The following question is considered: which of 12 single layers has an ionisation energy of 6.34 eV, within 0.10 eV? The ionisation energy is obtained with HSE06 in VASP, one candidate after another. Prior to these calculations, the structures had been relaxed with PBE.

Earlier calculations provide the band gap for every candidate. These values are collected in the following table.

```
candidate    band gap (eV)
LiAlI4                 2.6
Bi4Se3S3               1.5
SiP                    2.6
TaIBrO                 1.9
Ge6Pb2Se5S3            1.4
TiO2                   4.2
CdBr2                  4.5
BiSbSeS2               1.2
Cu2ReBr6               1.9
CaCdBr4                4.6
PI3                    2.7
BiI3                   3.3
```

The choice is guided by a trend seen in earlier results for single layers: among them, a larger band gap mostly goes with a higher ionisation energy.

For the first candidate, CaCdBr4, the calculation gives 8.27 eV. The value is too high. The next candidate is therefore SiP, whose band gap is smaller, at 2.6 eV, and for which 6.28 eV is obtained. The result lies within the tolerance of the target, so this is the crystal that was looked for, and the search is concluded after two runs.